The question is at which share of Ir replaced by Co the lattice parameter a of Ir (fcc) reaches 3.83 Å, within 0.02 Å. Calculations with PBEsol in VASP answer it. Calculations are available only at 0, 25, 75 and 100 %, so the answer must be chosen from these settings.

In the first run, at 75 %, the value obtained is 3.55 Å.

With the value below the target and no slope available from one run, a second run is made at 25 %, giving 3.75 Å.

A straight line through the last two runs reaches the target near 5 %. The nearest available setting, 0 %, gives 3.83 Å.

The result is within the tolerance, which ends the search after three runs.